At which biaxial strain in the (001) plane does the density of Ti5CN4 (C2/m) reach 5.550 g/cm³, within 0.020 g/cm³? This is answered here by calculations with PBEsol in VASP. The data set covers the settings -3, -2, -1 and 0 % and no others.

The first run, at 0 %, gives 5.419 g/cm³. The value so far is too low. Since stretching a crystal usually lowers its density, the next setting to try is -2 %, which gives 5.583 g/cm³. The results at -2 % and 0 % bracket the target. A run at -1 %, in between, gives 5.500 g/cm³. The target of 5.550 g/cm³ lies between the results for -2 % and -1 %, which are neighbouring settings, but neither result is within the tolerance. The closer of the two is -2 %, at 5.583 g/cm³. A straight line between the two results reaches the target at about -1.6 %.